### The density of states at the Fermi level of crystals that contain nickel and the search for a given value

Which of 12 crystals that contain nickel has a density of states at the Fermi level of 0.291 states/eV per atom, within 0.030 states/eV per atom? To find out, I calculated the density of states at the Fermi level of the candidates one at a time with PBEsol in Quantum ESPRESSO.

For each candidate, the mean nearest-neighbour distance has been calculated previously and is given in the following table.

| candidate | mean nearest-neighbour distance (Å) |
|---|---|
| NiPtSi (P6_3/mmc) | 2.420 |
| CoNiPt2Si4 (Pm) | 2.304 |
| NiMoP (P-62m) | 2.418 |
| NiIrSi (P6_3/mmc) | 2.390 |
| CoNi2Si6 (Immm) | 2.301 |
| NiCu (WC type) | 2.464 |
| Ni3PdGe4 (Pm) | 2.362 |
| Hf3Ti3Al2Ni (Amm2) | 2.657 |
| AlNiCu (P3m1) | 2.458 |
| HfNi2 (cubic Laves) | 2.554 |
| HfNbNi2 (P4/mmm) | 2.666 |
| HfTi2NiSi4 (Pm) | 2.415 |

The search was guided by a trend seen in earlier results for crystals that contain nickel, namely that a larger mean nearest-neighbour distance mostly comes with a higher density of states at the Fermi level.

1. The search began with HfNbNi2, which gave 1.053 states/eV per atom.
2. Since this exceeds the target, I turned to a crystal with a smaller mean nearest-neighbour distance, namely Ni3PdGe4 (2.362 Å), and obtained 0.275 states/eV per atom.

That result identifies the crystal I was looking for, and no further candidates were examined.